Adjusting the pressure until Si7Sn9 (P3m1) has the wanted density

The task is to find the pressure at which Si7Sn9 (P3m1) has a density of 4.847 g/cm³, within 0.020 g/cm³. I use PBEsol calculations in SIESTA for it. Keep in mind that the setup allows 0, 2, 4 and 6 GPa and nothing else.

My first run is at 0 GPa. It gives 4.670 g/cm³.

So far the value comes out too low. I choose 4 GPa next because pressure raises the density, and it gives 4.982 g/cm³.

Going by a straight line through the last two points, the target lies at about 2.3 GPa. So I take 2 GPa, the nearest setting, which gives 4.835 g/cm³.

This meets the target 4.847 g/cm³ within the tolerance, so no further runs are needed.